Searching crystals that contain lead for a target volume per atom

Which of 12 crystals that contain lead has a volume per atom of 26.49 Å³, within 0.60 Å³? We calculate the volume per atom with r2SCAN in GPAW 26.7.0, one candidate after another. The table below lists the known mean atomic mass of every candidate.

```json
[
  {"candidate": "GePbTeSe", "structure": "P4/mmm", "mean atomic mass (u)": 121.6},
  {"candidate": "Li2Pb5", "structure": "P4/mbm", "mean atomic mass (u)": 150.0},
  {"candidate": "Zn3PbTe4", "structure": "Pm-3m", "mean atomic mass (u)": 114.2},
  {"candidate": "K2SnPbF6", "structure": "P4/mmm", "mean atomic mass (u)": 51.8},
  {"candidate": "Pb2TeSe", "structure": "Pmma", "mean atomic mass (u)": 155.2},
  {"candidate": "MgPb3Se4", "structure": "Pm-3m", "mean atomic mass (u)": 120.2},
  {"candidate": "Sr3Zr2PbO9", "structure": "P4/mmm", "mean atomic mass (u)": 53.1},
  {"candidate": "Mg2Pb", "structure": "CdI2 type", "mean atomic mass (u)": 85.3},
  {"candidate": "Ag2PbO2", "structure": "C2/c", "mean atomic mass (u)": 91.0},
  {"candidate": "Rb2PbClF6", "structure": "Fm-3m", "mean atomic mass (u)": 52.8},
  {"candidate": "Ga5GePb2", "structure": "P3m1", "mean atomic mass (u)": 104.5},
  {"candidate": "HgPbSe2", "structure": "P3m1", "mean atomic mass (u)": 141.4}
]
```

For crystals that contain lead, earlier results link a higher mean atomic mass to a mostly larger volume per atom, and the search relies on this link.

1. The first candidate is MgPb3Se4, and its volume per atom comes out as 27.61 Å³.
2. The value exceeds the target, so we move to Zn3PbTe4, whose mean atomic mass of 114.2 u is lower. It gives 26.40 Å³.

The value lies within the tolerance, so this is the crystal in question and no further candidates need checking.